Finding a target maximum zone-centre phonon frequency without LO shift among crystals of space group I-4m2

Question for this entry: which of the 9 crystals of space group I-4m2 reaches a maximum zone-centre phonon frequency without LO shift of 614.5 cm⁻¹ (within 10.0 cm⁻¹)? Each candidate gets its own rigid-ion Morse calculation in LAMMPS. The bulk modulus for every candidate is known from previous runs. Here they are:

<table>
<tr><th>candidate</th><th>bulk modulus (GPa)</th></tr>
<tr><td>Zr2TiSiO8</td><td>231.2</td></tr>
<tr><td>ZrSi2SnO8</td><td>235.1</td></tr>
<tr><td>TiSiO4</td><td>224.4</td></tr>
<tr><td>SiGeO4</td><td>252.3</td></tr>
<tr><td>MgZn4O5</td><td>144.9</td></tr>
<tr><td>TiSi2SnO8</td><td>217.3</td></tr>
<tr><td>SnSiO4</td><td>206.4</td></tr>
<tr><td>ZrTiO4</td><td>193.9</td></tr>
<tr><td>CaZn2O3</td><td>119.8</td></tr>
</table>

Among crystals of space group I-4m2, a higher bulk modulus has mostly gone with a higher maximum zone-centre phonon frequency without LO shift in earlier results, so I let that guide the choice.

For ZrSi2SnO8, the first candidate, the result is 1055.0 cm⁻¹.

To bring the value down I chose CaZn2O3, whose bulk modulus of 119.8 GPa is lower. Its result is 610.5 cm⁻¹.

CaZn2O3 comes out at 610.5 cm⁻¹, which meets the target of 614.5 cm⁻¹.